At which pressure does the volume per atom of NaSn2BiO6 (P4mm) reach 13.36 Å³, within 0.02 Å³? We answer this with r2SCAN calculations in VASP. Only 0, 1.5, 3 and 4.5 GPa can be chosen as settings for a run.

We begin with 0 GPa, which gives 13.50 Å³. The value so far is too high. Since pressure lowers the volume per atom, the next run uses 1.5 GPa, which gives 13.36 Å³. This matches the target of 13.36 Å³ within the tolerance, so the search stops after two runs.